**Matching a required density within crystals of two elements**

This entry records a search among 12 crystals of two elements for one with a density of 7.888 g/cm³, within 0.500 g/cm³. Candidates are calculated one after another with PET-OMat-S, using UPET 0.3.1. The candidates are listed below with their mean atomic mass, which is already known.

```
candidate,mean atomic mass (u)
Ta3Pb (Pm-3n),187.5
In2Pb (antifluorite),145.6
NbCo2 (cubic Laves),70.3
TiHg (P4/nmm),124.2
Ni7Si4 (P-6m2),47.6
ScPt5 (P6/mmm),170.1
KSb (P2_1/c),80.4
CO2 (P3_221),14.7
FeGe (P2_13),64.2
SrCu5 (P6/mmm),67.6
Nb4N5 (I4/m),49.1
ZnO (zinc blende),40.7
```

Earlier results for crystals of two elements show that those with a higher mean atomic mass mostly have a higher density, which guides the choice of candidate. First, CO2 is calculated: 3.281 g/cm³. As the result is too low, the search moves to a higher mean atomic mass, choosing KSb (80.4 u). This gives 3.340 g/cm³. The value is below the target. The next candidate has a higher mean atomic mass: In2Pb, at 145.6 u, which gives 7.062 g/cm³. On a linear estimate, the target corresponds to a mean atomic mass near 160.1 u. Among the remaining crystals ScPt5 is closest, at 170.1 u, and its result is 15.787 g/cm³. Search closed after four runs. On the evidence gathered, the wanted mean atomic mass should lie between 145.6 u and 170.1 u. None of the candidates not yet calculated falls in that window. Of those calculated, In2Pb came nearest, at 7.062 g/cm³.